# Searching films that contain mercury for a given ionisation energy

We search 10 films that contain mercury for an ionisation energy of 6.00 eV, allowing 0.03 eV. The candidates are calculated one after another with r2SCAN, using the unnamed plane-wave code.

Earlier calculations give the mean nearest-neighbour distance of each candidate, as listed in the table below.

```
candidate            crystal structure                    film  mean nearest-neighbour distance (Å)
Hg3TeS2(11-20)                    P3m1                   8.8 Å                                2.542
Cd4HgTe4Se(100)                   Imm2                   9.1 Å                                2.722
CdHgTeS(11-20)                     R3m                   4.5 Å                                2.548
ZnHg2Te3(010)                     Imm2                   6.7 Å                                2.701
Zn3Hg2SeS4(11-20)                  R3m                   7.9 Å                                2.357
ZnHgSe2(100)                    Pna2_1                   3.6 Å                                2.436
Sr3Hg2PbCl12(11-20)                  –  8 Å, Hg at the surface                                2.691
Mg2ZnHgO4(010)                    Amm2                  15.9 Å                                1.972
Zn2CdHg2Te5(010)                  Imm2                   8.9 Å                                2.696
Cd3Hg2Se2S3(11-20)                 R3m                   6.4 Å                                2.522
```

For films that contain mercury, earlier results show that mean nearest-neighbour distance and ionisation energy mostly move in opposite directions: a larger mean nearest-neighbour distance usually means a lower ionisation energy. The choice follows from this.

1. The first candidate is Zn2CdHg2Te5(010), with an ionisation energy of 5.24 eV.
2. Too low. A smaller mean nearest-neighbour distance should help, so the next candidate is Zn3Hg2SeS4(11-20), with a mean nearest-neighbour distance of 2.357 Å. It gives 6.06 eV.
3. A linear estimate based on the last two results points to a mean nearest-neighbour distance of about 2.382 Å. We take ZnHgSe2(100), whose mean nearest-neighbour distance of 2.436 Å is closest among those left, and get 5.74 eV.

We can now state the result of the search. Based on what has been computed and on the rule that directed the choices, the mean nearest-neighbour distance we are looking for lies between 2.357 Å and 2.436 Å. No untried candidate falls within these limits. The closest result remains that of Zn3Hg2SeS4(11-20), at 6.06 eV.